## Setting the strain along [1-100] under uniaxial stress to hit a target density for ScInN2 (R-3m)

The density of ScInN2 (R-3m) should come to 6.385 g/cm³, within 0.009 g/cm³. I searched for the strain along [1-100] under uniaxial stress that does this, using PET-MAD-S 1.6 in UPET. The calculations can only be done at 0, +1.5, +3 and +4.5 %, so those are the values to pick from.

I started at 0 %. That gave 6.549 g/cm³.

The value is too high. From physics, stretching a crystal usually lowers its density. So the next run uses +1.5 %. The result is 6.494 g/cm³.

A straight line through the two latest results hits the target near +4.5 %. The nearest setting is +4.5 %, and there the result was 6.379 g/cm³.

This lies within the tolerance of the target. The search took three runs.